Which of 15 crystals that contain zirconium has a maximum zone-centre phonon frequency without LO shift of 582.1 cm⁻¹, to within 20.0 cm⁻¹? To answer this, the maximum zone-centre phonon frequency without LO shift is calculated for one candidate at a time, with PBEsol in VASP 6.6.1. As a guide, the table below shows the mean atomic mass of each candidate, known beforehand.

| candidate | structure | mean atomic mass (u) |
|---|---|---|
| ZrTaB2 | P4/mmm | 73 |
| ZrTi2SiO8 | Cmmm | 29 |
| ZrHf2CN | R3m | 95 |
| ZrHf3O8 | Amm2 | 63 |
| BaSr2Zr3O9 | P4/mmm | 49 |
| ZrSeS | P2_13 | 67 |
| LiZrPt2 | Heusler | 122 |
| ZrNb3C2N2 | P3m1 | 53 |
| ZrCuSn2 | P4/nmm | 98 |
| ZrHf2TiO8 | P-42m | 52 |
| ZrSi3C4 | R3m | 28 |
| ZrCdAg2 | Heusler | 105 |
| CaZrO3 | P4mm | 36 |
| ZrRu2Si2 | I4/mmm | 70 |
| ZrTiO4 | I4_1/a | 34 |

Within crystals that contain zirconium, earlier calculations suggest that a higher mean atomic mass usually comes with a lower maximum zone-centre phonon frequency without LO shift. That tendency guides which candidate is tried next.

We start with LiZrPt2. Its maximum zone-centre phonon frequency without LO shift is 377.1 cm⁻¹.

Since the value falls short of the target, the next candidate should have a lower mean atomic mass. This is ZrHf2CN, at 95 u, which yields 590.9 cm⁻¹.

This is the crystal that was sought, so the search stops after two runs.